Finding a crystal with a chosen minimum direct gap among crystals that contain gallium

We search 16 crystals that contain gallium for one with a minimum direct gap of 2.28 eV, allowing 0.09 eV either way. Each candidate is calculated on its own, with PBE in VASP 6.6.1. Here is the volume per atom for each candidate, as found in earlier calculations:

```
candidate,structure,volume per atom (Å³)
Y2Sc2GaN5,I4/mmm,12.716
Al8GaInAs10,Cm,24.105
Ga2CoO4,spinel,10.766
GaHO2,Pnnm,8.036
ScGaO3,I4/mcm,10.663
AlGa5As2P4,P3m1,22.087
Ga2Te5,I4/m,33.420
Ba2TaGaO6,P4/mmm,13.657
GaN,rock salt,9.754
AlGaAg2S4,I-4,21.854
ScAl2GaN4,R-3m,9.555
AlGaAu2S4,I-4,21.515
GaPb3PO7,P6_3mc,16.922
Al3GaSb2As2,Fmm2,26.801
AlGa3Cu4O8,P-3m1,11.134
Y5GaN6,P-6m2,16.469
```

Earlier results tell us something useful about crystals that contain gallium: when the volume per atom is larger, the minimum direct gap is mostly smaller. This guides which candidate we pick. Our first candidate, Ga2Te5, gives 1.01 eV. We are below the target, which points to a smaller volume per atom. The next candidate is AlGa5As2P4, with a volume per atom of 22.087 Å³, and it gives 0.80 eV. AlGa5As2P4 moved us away from the target, which the rule of thumb did not predict. This shows that the volume per atom is only part of the story. We continue the search. We are below the target, which points to a smaller volume per atom. The next candidate is GaN, with a volume per atom of 9.754 Å³, and it gives 2.34 eV. That is the crystal we wanted. The search ends here.